# Selecting among crystals that contain titanium by maximum zone-centre phonon frequency without LO shift

The question here is which of 12 crystals that contain titanium has a maximum zone-centre phonon frequency without LO shift of 798.09 cm⁻¹, within 20.00 cm⁻¹, with the maximum zone-centre phonon frequency without LO shift calculated for one candidate at a time at the r2SCAN level in the unnamed plane-wave code. As a starting point, the volume per atom of every candidate is available from earlier calculations, and these values are given in the following table.

```
candidate	structure	volume per atom (Å³)
HfTiSi2O8	Immm	9.6
TiGa2Ag	P-6m2	16.4
TiTaRu2	P4/mmm	15.0
Zr2HfTiS8	I-42m	20.5
TiAlRu	I4mm	14.7
TiZnCuAgS4	I-4	20.2
TiSe2	rutile	22.7
SrTiO3	I4/mcm	11.9
ZrTiO4	I4_1md	11.6
TiWN	P3m1	12.1
TiSi3O8	Cmmm	8.4
Ti3Al	P6_3/mmc	16.6
```

The choice of candidates was guided by earlier results for crystals that contain titanium, in which a larger volume per atom is mostly accompanied by a lower maximum zone-centre phonon frequency without LO shift. Calculated first, HfTiSi2O8 has a maximum zone-centre phonon frequency without LO shift of 891.94 cm⁻¹. Too high a result leads next to ZrTiO4, whose volume per atom of 11.6 Å³ is larger, and the calculation gives 799.36 cm⁻¹. This crystal is therefore the one that was sought, and the search ended there.